The task is to find, among 9 films with (100) faces, a crystal whose electron affinity is 3.54 eV, to within 0.08 eV. Each candidate is calculated in turn with optB88-vdW in SIESTA. Before these calculations, the structures had been relaxed with another method, r2SCAN. For each candidate, the band gap is known from earlier calculations:

```
candidate           crystal structure              film  band gap (eV)
AlGa2Sb3(100)                    Imm2             6.5 Å            0.2
Sr2TiSnO6(100)                 P4/mbm             5.7 Å            2.7
Mg2Cd2HgTeSe4(100)                 C2             4.8 Å            1.4
AlIn2As3(100)                   I-4m2             4.2 Å            1.7
AlGa4As5(100)                    Imm2             8.1 Å            1.2
LaZnSbO(100)                   P4/nmm             6.3 Å            0.3
YClO(100)                      P4/nmm             9.7 Å            4.4
Ge(100)                      P4_32_12  11.9 Å, H-capped            1.1
LiC(100)                         Immm            10.9 Å            3.3
```

Among films with (100) faces, earlier results show a general pattern: where the band gap is larger, the electron affinity is mostly smaller. This helps guide the search. For the first candidate, LiC(100), the electron affinity is 2.80 eV. Below the target: a smaller band gap is needed, and AlIn2As3(100), at 1.7 eV, gives 3.53 eV. That is close enough to 3.54 eV, and the search ends with this crystal.